Which of 10 films with (0001) faces reaches an electron affinity of 1.9 eV, within 0.1 eV? To answer this, the electron affinity is computed with HSE06@PBE in GPAW 26.7.0 for one candidate at a time. These calculations start from structures relaxed in a preceding step with PBE. The table below lists the band gap of each candidate, as known from earlier calculations.

| candidate | crystal structure | film | band gap (eV) |
|---|---|---|---|
| Mg3Zn2O5(0001) | – | 11 Å, Zn at the surface | 3.625 |
| Al2Rh4S9(0001) | – | 8 Å, Al at the surface | 1.920 |
| Rh2S3(0001) | – | 8 Å, Rh at the surface | 0.646 |
| Ge15Sb2N18(0001) | – | 8 Å, Sb at the surface | 1.363 |
| MgSnO3(0001) | R-3 | 19.0 Å | 4.332 |
| MgGeO3(0001) | R-3 | 18.6 Å | 5.323 |
| AlN(0001) | P6_3/mmc | 14.6 Å | 4.322 |
| SrMgCdP2(0001) | – | 15 Å, Mg at the surface | 1.818 |
| Si(0001) | P6_3/mmc | 15.9 Å, H-capped | 1.238 |
| Rh4Ir2S9(0001) | – | 8 Å, Ir at the surface | 0.536 |

Earlier results for films with (0001) faces indicate that a larger band gap mostly goes with a smaller electron affinity, and the workflow uses this to choose among the candidates.

Beginning with Mg3Zn2O5(0001), the workflow obtains an electron affinity of 3.6 eV. With the last result too high, MgGeO3(0001) is chosen next for its larger band gap of 5.323 eV. Its calculation gives 1.8 eV. This crystal satisfies the target within the tolerance, which ends the search after two runs.